We sought, among 11 crystals that contain oxygen, a crystal with a Fermi velocity of 2.245 ×10⁵ m/s to within 0.100 ×10⁵ m/s. Candidates were calculated one after another with rev-vdW-DF2 using CP2K.

Values of the mean nearest-neighbour distance from earlier calculations are collected for all candidates in the following table.

| candidate | structure | mean nearest-neighbour distance (Å) |
|---|---|---|
| CuSnO2 | P4mm | 2.053 |
| CoPdO2 | R-3m | 1.932 |
| NbO2 | CdI2 type | 2.083 |
| NaInO | P4/mmm | 2.307 |
| SnO2 | fluorite | 2.248 |
| CdO | rock salt | 2.381 |
| NbO2 | R-3m | 2.082 |
| CoPtO2 | R-3m | 1.933 |
| LiTiO2 | R-3m | 2.071 |
| WO2 | fluorite | 2.125 |
| BaZrO2 | R3m | 2.184 |

For crystals that contain oxygen, earlier results indicate that the Fermi velocity is mostly lower where the mean nearest-neighbour distance is larger. The search made use of this relation. The calculation for NaInO, taken first, gives 5.569 ×10⁵ m/s. As the result exceeds the target, we turned to a crystal with a larger mean nearest-neighbour distance, namely CdO (2.381 Å), which yields 2.219 ×10⁵ m/s. This crystal thus satisfies the target of 2.245 ×10⁵ m/s within the tolerance and is the one sought.